Finding the biaxial strain in the (001) plane that gives ZrHf2TiN4 (P2/m) a chosen in-plane stress

Here the biaxial strain in the (001) plane serves as the setting to be tuned. The goal is an in-plane stress of −8.16 GPa for ZrHf2TiN4 (P2/m), within 0.80 GPa, as calculated with PET-OMat-S in UPET. Only the settings -2, -1, +1 and +2 % are accessible in the calculations.

A first calculation is made at −1 %. It yields −4.17 GPa. The value obtained so far was too high. It is known that more stretching needs more tensile stress. The next run therefore used −2 %, on the side this points to. It gave −8.72 GPa. With this result, the target of −8.16 GPa is met within the tolerance. The search is complete.